Question: at which strain along [1-100] under uniaxial stress does the uniaxial stress of Ga2SeS (P6_3mc) reach 1.4 GPa, within 0.1 GPa? Calculations with SevenNet-l3i5+D3(BJ) in SevenNet 0.13.0 answer it. Settings are limited to -2, -1, +1 and +2 %.

The search starts at -1 %, which gives -0.7 GPa. The current result is too low. This points to +2 %, because more stretching needs more tensile stress, and the run at +2 % gives 1.4 GPa. With this result inside the tolerance, the search is complete.